Target: an electron affinity of 3.108 eV, within 0.100 eV. The candidates are 11 films with (100) faces. Their electron affinity is calculated one by one with LDA in SIESTA 5.4.2. All structures had first been relaxed with PBEsol.

For each candidate, the band gap is known from previous calculations. The table collects these values.

| candidate | crystal structure | film | band gap (eV) |
|---|---|---|---|
| Al5As4P(100) | I-4m2 | 6.0 Å | 0.2 |
| K2PtH4(100) | I4/mmm | 14.2 Å | 2.3 |
| Al2GaP3(100) | I-4m2 | 3.9 Å | 2.1 |
| LiNiO2(100) | C2/m | 4.7 Å | 0.2 |
| MgZnO2(100) | Pmmn | 7.5 Å | 0.7 |
| Ga4InAs5(100) | I-4 | 4.6 Å | 0.5 |
| Al2InSbAs2(100) | Imm2 | 4.2 Å | 1.5 |
| In5SbAs4(100) | I-4m2 | 4.4 Å | 1.2 |
| SrHfO3(100) | Pnma | 11.5 Å | 3.8 |
| Ga5SbP4(100) | I-4m2 | 7.9 Å | 0.5 |
| AlGa4As3P2(100) | I-4m2 | 3.9 Å | 1.7 |

Among films with (100) faces, a larger band gap mostly goes with a smaller electron affinity. Earlier results show this. The choice of candidate follows from it.

The opening candidate is AlGa4As3P2(100), with a result of 3.870 eV.

The result is above the target. So a crystal with a larger band gap comes next: K2PtH4(100), at 2.3 eV. It yields 2.677 eV.

A straight line through the last two results puts the target at a band gap of about 2.1 eV. Of the remaining candidates, Al2GaP3(100) comes nearest, at 2.1 eV. It gives 3.815 eV.

After three runs, the search stops. The wanted crystal should have a band gap from 2.1 eV to 2.3 eV. That follows from the results and the rule used so far. No candidate left to try lies in this interval. The closest result is that of K2PtH4(100), with 2.677 eV.